### Selecting among crystals that contain zirconium by formation energy

Among 10 crystals that contain zirconium, the one with a formation energy of -1.148 eV/atom, within 0.100 eV/atom, was sought by calculating one candidate after another with PBEsol in VASP.

For each candidate, the mean nearest-neighbour distance is already known from previous calculations and is shown below.

| candidate | structure | mean nearest-neighbour distance (Å) |
|---|---|---|
| Zr2HfMoN4 | Cm | 2.2299 |
| ZrHfTi2O8 | P2 | 1.9461 |
| Zr3HfSe8 | P-43m | 2.6571 |
| Zr2HfSiO8 | I-4 | 1.8816 |
| Zr2Hf4SiGeO16 | P-4m2 | 1.8632 |
| Zr2HfTiS2O6 | C2 | 2.0204 |
| ZrSnTe4 | Cmmm | 2.8574 |
| ZrW3Si4 | Pmm2 | 2.5446 |
| Zr6HfRuN8 | P2/m | 2.2194 |
| ZrTiPb2O6 | P4/mbm | 2.1247 |

Among crystals that contain zirconium, a larger mean nearest-neighbour distance has mostly gone along with a higher formation energy in earlier results, which served as a guide in this search.

1. Starting with ZrHfTi2O8, the calculation yields -3.353 eV/atom.
2. The value is too low, which points to a crystal with a larger mean nearest-neighbour distance, and Zr3HfSe8, whose mean nearest-neighbour distance is 2.6571 Å, yields -1.097 eV/atom.

This crystal meets the target within the tolerance and ends the search.